## Lattice parameter b of Sb4Se3S3 (P2_1/m) as a function of share of Se replaced by Te

Goal: find the share of Se replaced by Te at which the lattice parameter b of Sb4Se3S3 (P2_1/m) reaches 4.0164 Å, within 0.0060 Å. Calculations with PBE+D3(BJ) in VASP. The grid of settings is fixed at 0, 16.7, 66.7, 83.3 and 100 %, so every run has to use one of these.

The starting run, at 0 %, yields 3.9156 Å. Run one sat at the edge of the available settings and came out too low. With one side left to search, 66.7 % is next. Result: 3.9937 Å. The last two runs put the target at about 86 % on a straight line. The closest setting, 83.3 %, gives 4.0152 Å. That meets the target of 4.0164 Å within tolerance. Search closed after three runs.